Status of the search among crystals of four elements for a wanted minimum direct gap

Among 11 crystals of four elements, I am looking for one with a minimum direct gap of 0.4 eV, within 0.1 eV. I calculate the minimum direct gap one candidate at a time with PBE in VASP 6.6.1.

For each candidate, the formation energy from earlier calculations is listed below.

```
candidate   structure  formation energy (eV/atom)
Cs2InAgBr6      Fm-3m                     -1.2452
Na2La2SeO3       Imm2                     -2.3685
Li3LaBiP         P3m1                     -0.8504
Ta2NbPO10        Amm2                     -2.5090
KYTeS             R3m                     -1.6239
Zn2Ga2CdO6        R3m                     -1.4729
Mg3Zn2CdS6         Pm                     -1.0674
Ge2Sn2Te3S         Cm                     -0.2091
La2SnPbO6         R-3                     -2.3932
HfSn2Pb3O9       Cmmm                     -1.7649
Mg3ZnSi2O8       R-3m                     -2.5604
```

Earlier results for crystals of four elements indicate that the minimum direct gap tends to be smaller when the formation energy is higher, so I chose candidates with this in mind.

I started with Ta2NbPO10. Its minimum direct gap comes out as 3.3 eV. The value is above the target. I therefore chose Mg3Zn2CdS6, with its higher formation energy of -1.0674 eV/atom, and got 2.1 eV. Above target, so the next candidate is Ge2Sn2Te3S, with a higher formation energy of -0.2091 eV/atom. It gives 0.5 eV. This crystal is the one that matches the target of 0.4 eV, so the search is complete.